Which of 12 crystals of space group Pmmm has a maximum zone-centre phonon frequency without LO shift of 349.4 cm⁻¹ within 20.0 cm⁻¹? To answer this, the maximum zone-centre phonon frequency without LO shift was calculated candidate by candidate using PET-OMat-S in UPET 0.3.1.

The following table lists the known mean atomic mass of each candidate.

| candidate | mean atomic mass (u) |
|---|---|
| FeCoPdRh | 81 |
| Hf2TaNbC4 | 85 |
| CsNaCd8Bi6 | 144 |
| MnFe2Ni5Pd4 | 74 |
| NbCoRuMo | 87 |
| TiNbSiGe | 60 |
| MnCoNi2 | 58 |
| CoAgPdPt | 117 |
| Fe2CoAu | 92 |
| Ba2LaNi3O7 | 54 |
| NbWO5 | 51 |
| Fe3Ni4Pt | 75 |

For crystals of space group Pmmm, earlier results indicate that the maximum zone-centre phonon frequency without LO shift tends to be lower when the mean atomic mass is higher. This was used to select the next candidate.

For MnFe2Ni5Pd4, the first candidate, the calculated maximum zone-centre phonon frequency without LO shift is 251.3 cm⁻¹.

This is below the target, so a crystal with a lower mean atomic mass was chosen next: TiNbSiGe, whose mean atomic mass is 60 u. It gives 357.7 cm⁻¹.

The result matches the target of 349.4 cm⁻¹ within the tolerance, so this is the crystal sought.